The mean nearest-neighbour distance of ZrZnP (P-62m) as a function of strain along [0001] under uniaxial stress

Calculations with PBE in Quantum ESPRESSO 7.5 serve to find the strain along [0001] under uniaxial stress that brings the mean nearest-neighbour distance of ZrZnP (P-62m) to 2.5445 Å, to within 0.0010 Å. Calculations are available only at -1.2, 0, +1.2 and +2.4 %, so the answer must be chosen from these settings.

The first run, at −1.2 %, gives 2.5607 Å. The opening run, at the outermost setting, returned a value that is too high. The remaining candidates all lie on one side of it, so +1.2 % follows, with a result of 2.5467 Å. A further step in the same direction, to +2.4 %, gives 2.5411 Å, the last one having fallen short of the target. No available setting meets the target. The results for +1.2 % and +2.4 %, which are neighbouring settings, bracket 2.5445 Å, but neither lies within the tolerance. The closer is +1.2 %, with 2.5467 Å, and a straight line between the two results reaches 2.5445 Å at about +1.7 %.